Calculations with LDA in FLEUR MaX-R8.1, made one candidate at a time, are used to find which of 12 crystals that contain aluminium reaches an effective electron mass of 0.429 mₑ, within 0.010 mₑ. The crystal structures had already been relaxed with PBEsol before these calculations were made.

The band gap of every candidate is known from earlier calculations and is listed here.

```
candidate   structure  band gap (eV)
Al2SbAs           R3m            0.3
YScAlGaN4          Cm            1.2
Al2GaSbAs2      I-4m2            0.8
Sc2AlInN4        Pmmm            0.8
NaAlTe2        I4/mcm            1.2
Li3Al2GaO6       C2/m            5.2
BaAlGeH          P3m1            0.7
Al3AsP2          P3m1            1.2
Al4As3P          Amm2            1.2
AlCuSe2          R-3m            0.9
Al3SbAs2         P3m1            0.6
GaAl3N4         P-43m            3.3
```

Looking at earlier results for crystals that contain aluminium, a larger band gap generally comes with a larger effective electron mass. This trend, limited to crystals that contain aluminium, shapes the search. Beginning with Al4As3P, we obtain an effective electron mass of 0.301 mₑ. The last result is too low. Going to a larger band gap means GaAl3N4, with 3.3 eV, and its result is 0.434 mₑ. This is the crystal being sought, so the search ends here.